Calculations with PET-OMAD-S in UPET 0.3.1 were used to find the biaxial strain in the (010) plane that brings the density of ZrTiH2 (Pmmm) to 5.29 g/cm³ within 0.01 g/cm³. Within this data set, the setting takes the values -2, -1, 0, +1 and +2 % only.

The first run, at 0 %, gives 5.20 g/cm³. Because stretching a crystal usually lowers its density and the present value is too low, setting −2 % was taken next. It gave 5.28 g/cm³. The result agrees with the target of 5.29 g/cm³ within the tolerance, so no further runs were made.